For Pd (fcc), the share of Pd replaced by Au is sought at which the maximum zone-centre vibration frequency equals 216 cm⁻¹ to within 4 cm⁻¹. The runs were made in VASP with PBEsol. For this question, results can be obtained at 0, 25, 50, 75 and 100 % only.

A first run was made at 25 %, giving 209 cm⁻¹. A second run at 0 % was needed, because the value was too low and one run alone gives no direction. It yielded 227 cm⁻¹. The target of 216 cm⁻¹ lies between the results for 0 % and 25 %, which are neighbouring settings, but neither result is within the tolerance. The closest result, 209 cm⁻¹, is obtained with 25 %. A straight line between the two results reaches the target at about 15 %.